This workflow searches 9 point defects in crystals that contain arsenic for a change in volume per atom of 2.31 %, accepting results within 0.07 %. Each candidate is calculated in turn with PET-MAD-S 1.6 in UPET. For reference, the table below lists the distance to the site's neighbours of every candidate, taken from earlier calculations.

| candidate | crystal structure | defect | mean distance to neighbours (Å) |
|---|---|---|---|
| Al3In3SbAs5 | Cm | 16.7% Zn | 2.4752 |
| Al3Ga3As4P2 | P3m1 | 16.7% Si | 2.3767 |
| Ga2AsP | R3m | Si-doped, cell of 32 atoms | 2.3558 |
| AlInAs2 | R3m | Ge-doped, cell of 32 atoms | 2.4857 |
| AlIn3As2P2 | Cmm2 | Sn-doped, cell of 32 atoms | 2.6933 |
| InAs | Cmc2_1 | 12.5% Te, +1.2% biaxial strain in the (11-20) plane | 2.8685 |
| Zn2Si2As3P | C2 | Ge-doped, cell of 32 atoms | 2.3706 |
| ZnAs | Pbca | 6.25% Ga | 2.5821 |
| Ga5AsP4 | R3m | Mg-doped, cell of 30 atoms | 2.4813 |

Among point defects in crystals that contain arsenic, a larger distance to the site's neighbours has mostly gone with a larger change in volume per atom in earlier results. The search uses this to decide which candidate to try. The search starts with Al3Ga3As4P2 with 16.7% Si. Its change in volume per atom comes out at -0.08 %. Too low. The next choice is Sn-doped AlIn3As2P2, whose distance to the site's neighbours of 2.6933 Å is larger, and it yields 1.57 %. The last two results, joined by a straight line, indicate a distance to the site's neighbours of around 2.8353 Å. The closest candidate still available is InAs with 12.5% Te (2.8685 Å). Its result is 2.30 %. As this falls within the tolerance, the search ends with this crystal after three runs.